## W3MoSe6S2 (P3m1): setting the transverse strain by changing the strain along [11-20] under uniaxial stress

This search looks for the strain along [11-20] under uniaxial stress at which the transverse strain of W3MoSe6S2 (P3m1) comes to 0.29 %, within 0.04 %. Each run uses PBE+D3(BJ) in GPAW. Only the values -2.4, -1.2, +1.2 and +2.4 % can be sampled in the calculations.

A first run at −1.2 % yields 0.20 %. The value is too low at this point. We moved to −2.4 %, since a crystal that is stretched in one direction usually shrinks across it. The new value is 0.40 %. None of the available settings fits. The target of 0.29 % lies between the results of the neighbouring settings −2.4 % and −1.2 %. Neither is close enough. The best is −1.2 %, which gives 0.20 %. By a straight line, the target would be reached at about −1.7 %.